**A crystal with a target electron affinity among sheets that contain selenium**

Here 8 sheets that contain selenium are screened for an electron affinity of 4.425 eV, within 0.050 eV. The electron affinity of each candidate is computed separately with PBEsol in GPAW. The structures were not relaxed at the level used here. They were relaxed beforehand with r2SCAN+D3(BJ). Earlier calculations give the band gap of every candidate. These values are collected in the table below.

```
candidate           form  band gap (eV)
MoTeSe          2 layers            1.1
MoSe2           2 layers            1.2
WMoSe3S         2 layers            1.1
Hf3SeS5         3 layers            1.0
HfSeS           5 layers            0.5
Pt2SnSe4S2  single layer            1.7
BiSbTeSe2   single layer            0.8
ZrPtSn2Se8      2 layers            0.4
```

For sheets that contain selenium, earlier results link band gap and electron affinity. Those with a larger band gap mostly have a smaller electron affinity. This relation guides the choice.

The first candidate is Hf3SeS5. Its electron affinity comes out as 5.199 eV. Since the result lies above the target, a crystal with a larger band gap is taken next: Pt2SnSe4S2, at 1.7 eV, which gives 4.256 eV. Being below the target, this calls for a candidate with a smaller band gap. MoTeSe, at 1.1 eV, gives 4.425 eV. This value is within the tolerance. The search thus ends after three runs with this crystal.